An ionisation energy of 5.957 eV, to within 0.040 eV, is the aim of a search among 11 films that contain gallium. Candidates are calculated one at a time with AM05 in SIESTA. The crystal structures had been relaxed beforehand with PBE.

The candidates are listed below together with their band gap, taken from earlier calculations.

```
candidate          crystal structure    film  band gap (eV)
Ga3B2SbAs4(11-20)                R3m   7.7 Å          0.919
GaInSb2(11-20)                   R3m   9.1 Å          0.724
Al2Ga3Sb5(11-20)                 R3m   8.8 Å          0.785
AlGaIn2N4(010)                    Cm   8.4 Å          0.865
Ga5SbAs4(11-20)                  R3m   4.1 Å          1.506
AlGa4As5(010)                     Cm   4.1 Å          1.767
GaSe(11-20)                NiAs type   7.7 Å          0.784
GaInP2(11-20)                   P3m1   6.1 Å          1.131
Ga2BiP(11-20)                    R3m   8.4 Å          0.733
Ga2S3(010)                        Cc   9.8 Å          1.865
Ga3SbAs2(010)                   Imm2  18.8 Å          0.427
```

The choice is guided by earlier results for films that contain gallium, in which those with a larger band gap mostly have a higher ionisation energy.

The search starts with Al2Ga3Sb5(11-20), giving 4.525 eV. Too low a value is obtained, so the search moves to a larger band gap. For Ga2S3(010), with 1.865 eV, the result is 5.935 eV. This crystal matches the target of 5.957 eV, and the search is stopped.